## Determination of the share of Sn replaced by Ti at which SiSnS4 (P-4m2) attains a specified lattice parameter a

The aim is a lattice parameter a of 3.54 Å (tolerance 0.01 Å) for SiSnS4 (P-4m2), to be reached by adjusting the share of Sn replaced by Ti. All runs are carried out with UPET at the PET-MAD-S 1.6+D3(BJ) level. The available settings are restricted to 0, 25, 50, 75 and 100 %.

A first calculation is made at 50 %, with the result 3.49 Å. Too low a value is obtained, and with one run alone the direction cannot be judged. A second run at 100 % gives 3.46 Å.

Since the last step increased the distance to the target, the search is turned to 25 %, where 3.51 Å is obtained. Since the target was approached but not reached, the search is continued to 0 %, where 3.54 Å is obtained. With 3.54 Å at 0 %, the result lies within the tolerance, and the search ends after four runs.